Which of these 9 crystals of space group Cmc2_1 reaches a minimum optical phonon frequency of 29.84 cm⁻¹, to within 7.00 cm⁻¹? Candidates were calculated one by one, r2SCAN in the unnamed plane-wave code. The table lists the volume per atom for each candidate, from previous calculations.

| candidate | volume per atom (Å³) |
|---|---|
| Mg2PN3 | 10.781 |
| Mg2AsN3 | 11.972 |
| MgZn2O3 | 11.807 |
| Mg2SbN3 | 13.502 |
| Cd3TeSe2 | 30.865 |
| Cu2SiS3 | 17.447 |
| Sr2ZnAsP | 26.256 |
| BaZnF4 | 14.816 |
| Al3BN4 | 9.166 |

Earlier results for crystals of space group Cmc2_1 show that those with a larger volume per atom mostly have a lower minimum optical phonon frequency. That guides the choice here.

The calculated minimum optical phonon frequency of BaZnF4, the first candidate, is 53.17 cm⁻¹. Too high. Moving to a larger volume per atom, I ran Cu2SiS3 (volume per atom 17.447 Å³) and got 68.89 cm⁻¹. Contrary to the rule of thumb, Cu2SiS3 lands further from the target, so more than volume per atom matters. Since the value is too high, a larger volume per atom is needed. Sr2ZnAsP, with 26.256 Å³, gives 69.94 cm⁻¹. Sr2ZnAsP goes the wrong way relative to the trend. Volume per atom alone does not decide the outcome. Since the value is too high, a larger volume per atom is needed. Cd3TeSe2, with 30.865 Å³, gives 31.82 cm⁻¹. That is close enough to 29.84 cm⁻¹ to be within the tolerance, so this crystal is the one sought.